This search looks for the thickness of a film with (10-10) faces at which the mean nearest-neighbour distance of KSnAs (P6_3mc) equals 2.9290 Å, with a tolerance of 0.0040 Å. The calculations are done with rev-vdW-DF2 in CP2K. Calculations are available only at 3.6, 7.1, 10.7 and 14.2 Å.

The search begins at 3.6 Å, which gives 2.8381 Å.

A value too low at the extreme setting leaves settings on one side only. Of these, 7.1 Å comes next. Its result is 2.8972 Å.

The direction was right and the step too short. At 10.7 Å, further on, the value is 2.9213 Å.

The last step went the right way but not far enough. The next run, at 14.2 Å, gives 2.9315 Å.

The target was 2.9290 Å. This result is within the tolerance, so no further run is needed.